**Biaxial strain in the (001) plane required for a target density in CoCu2Ag (C2/m)**

Calculations with MACE-MPA-0 in MACE 0.3.16 determine the biaxial strain in the (001) plane at which CoCu2Ag (C2/m) has a density of 8.99 g/cm³, to within 0.01 g/cm³. Runs are available only at 0, +1, +2 and +3 %.

The search begins at 0 %, with a result of 9.13 g/cm³. The last result was too high. Given that stretching a crystal usually lowers its density, +2 % is chosen next. It yields 8.99 g/cm³. The result lies within tolerance. Total: two runs.